Finding the right pressure for the density of InPd (CsCl type)

This search looks for the pressure that gives InPd (CsCl type) a density of 11.263 g/cm³, within 0.030 g/cm³. Each run is a calculation with PBEsol in GPAW. The calculations could be run only at 0, 2.5, 5, 7.5 and 10 GPa.

The search begins at 0 GPa, which gives 10.752 g/cm³. The value stands too low at this point. Because pressure raises the density, the right move is clear. The search goes to 2.5 GPa. There it finds 10.937 g/cm³. A straight line through the last two runs reaches the target at about 6.9 GPa. The nearest available setting is 7.5 GPa, which gives 11.272 g/cm³. This result is close enough to the target of 11.263 g/cm³. The search is over after three runs.